The aim is to identify, among 14 crystals of two elements, one with a transverse speed of sound of 2.959 km/s within 0.100 km/s. The candidates are calculated one after the other with PBEsol in VASP 6.6.1.

The following table gives the mean atomic mass of the candidates, which is available before any calculation is made.

```
candidate   structure  mean atomic mass (u)
Co3Rh      Cu3Au type                  69.9
CoIr           P4/mmm                 125.6
RuP2             Pnnm                  54.3
TaNi3          I4/mmm                  89.3
Hf2Au          I4/mmm                 184.7
NiS          P4_2/mmc                  45.4
FePt           P4/mmm                 125.5
SiGe        NiAs type                  50.4
YAu2           I4/mmm                 160.9
InAu2          I4/mmm                 169.6
V2O3             R-3m                  30.0
FeSi        CsCl type                  42.0
Cs2S3          Cmc2_1                  72.4
CuW            P4/nmm                 123.7
```

The selection makes use of the observation, from earlier results for crystals of two elements, that a higher mean atomic mass is mostly accompanied by a lower transverse speed of sound. For the first candidate, Co3Rh, the calculation gives 3.303 km/s. A crystal with a higher mean atomic mass is needed because the last value is too high. The choice falls on TaNi3 (mean atomic mass 89.3 u), which gives 2.888 km/s. Since this value lies within the tolerance, the crystal is identified as the one that was sought, two runs having been made in all.